A target Young's modulus: choosing among crystals that contain boron

To find which of 14 crystals that contain boron has a Young's modulus of 324.03 GPa, within 10.00 GPa, we run PET-OMAD-S calculations in UPET on one candidate at a time. The table below lists the volume per atom of every candidate, taken from earlier calculations.

<table>
<tr><th>candidate</th><th>volume per atom (Å³)</th></tr>
<tr><td>Al2BAs3 (P3m1)</td><td>19.8</td></tr>
<tr><td>YNi2B2C (I4/mmm)</td><td>10.6</td></tr>
<tr><td>Al3BAs4 (P-43m)</td><td>20.4</td></tr>
<tr><td>Hf3AlB8 (P6/mmm)</td><td>9.5</td></tr>
<tr><td>Sc2TiB6 (R-3m)</td><td>9.3</td></tr>
<tr><td>AlBPN (R3m)</td><td>11.4</td></tr>
<tr><td>AlBAs2 (P-4m2)</td><td>18.0</td></tr>
<tr><td>YB2C2 (P4/mbm)</td><td>10.0</td></tr>
<tr><td>B12Bi2SbAs3P6 (Pm)</td><td>13.7</td></tr>
<tr><td>AlGa2BN4 (P3m1)</td><td>9.8</td></tr>
<tr><td>RbBC7 (Amm2)</td><td>13.7</td></tr>
<tr><td>GaB4P5 (Cm)</td><td>12.9</td></tr>
<tr><td>Al2BAsP2 (Imm2)</td><td>17.9</td></tr>
<tr><td>CaGeBH (P3m1)</td><td>12.9</td></tr>
</table>

In earlier results for crystals that contain boron, the Young's modulus mostly falls as the volume per atom rises, so a larger volume per atom points to a lower Young's modulus. This guides our choice.

First comes B12Bi2SbAs3P6: 232.59 GPa.

This lies below the target. A crystal with a smaller volume per atom comes next, namely YB2C2 (10.0 Å³), and the result is 321.38 GPa.

That is close enough to the target of 324.03 GPa, so this crystal is the answer.